At which pressure does the basal-plane product of resistivity and mean free path of TaB2 (P6/mmm) come to 5.798 ×10⁻¹⁶ Ω m², within a tolerance of 0.005 ×10⁻¹⁶ Ω m²? Calculations with r2SCAN, carried out in the unnamed plane-wave code, are used to answer this. Runs were possible at 0, 2, 4 and 8 GPa only, and the discussion below is confined to these settings.

The search begins at 0 GPa, where the result is 5.826 ×10⁻¹⁶ Ω m². With the initial run placed at the end of the range and its result lying above the target, every remaining candidate setting lies on a single side. Of these, 4 GPa is taken next, and it gives 5.748 ×10⁻¹⁶ Ω m².

A straight line through the last two results reaches the target at about 1.4 GPa. The nearest available setting is 2 GPa, which gives 5.799 ×10⁻¹⁶ Ω m². With this result, the target of 5.798 ×10⁻¹⁶ Ω m² is met within the tolerance, and the search concludes after three runs.

The entries below correspond to the runs just described and are given in the order of execution.

| pressure (GPa) | basal-plane product of resistivity and mean free path (×10⁻¹⁶ Ω m²) |
|---|---|
| 0 | 5.826 |
| 4 | 5.748 |
| 2 | 5.799 |